Matching a wanted minimum optical phonon frequency among crystals that contain magnesium

One by one, 15 crystals that contain magnesium can be calculated with vdW-DF-C09 in SIESTA. The question is which of them has a minimum optical phonon frequency of 111.2 cm⁻¹, within 6.0 cm⁻¹.

The mean atomic masses of all candidates are known from the start:

```
candidate             mean atomic mass (u)
MgZn2O3 (I-4m2)                      33.84
MgCdTe2 (P3m1)                       97.98
Mg2Sn (antifluorite)                 55.77
MgSc3O (Pm-3m)                       35.03
MgCl2 (Pnnm)                         31.74
MgAlAg2 (Heusler)                    66.76
Mg3P2 (P-3m1)                        26.97
MgPb2TeSe2 (P-3m1)                  120.71
MgCdSe2 (P3m1)                       73.66
MgScAg2 (Heusler)                    71.25
MgSnN2 (P3m1)                        42.76
MgZn2SeS2 (P3m1)                     49.69
Mg3As2 (P-3m1)                       44.55
Mg3Sb2 (P-3m1)                       63.29
LaMgAg2 (Heusler)                    94.74
```

Within crystals that contain magnesium, earlier results link a higher mean atomic mass to a lower minimum optical phonon frequency in most cases. That link steers the choice.

For Mg3Sb2, the first candidate, the result is 78.6 cm⁻¹. The result is too low. Aiming higher, we pick a candidate with a lower mean atomic mass, namely Mg3As2 with 44.55 u, and obtain 112.3 cm⁻¹. That matches the target of 111.2 cm⁻¹ within the tolerance, so the search ends with this crystal.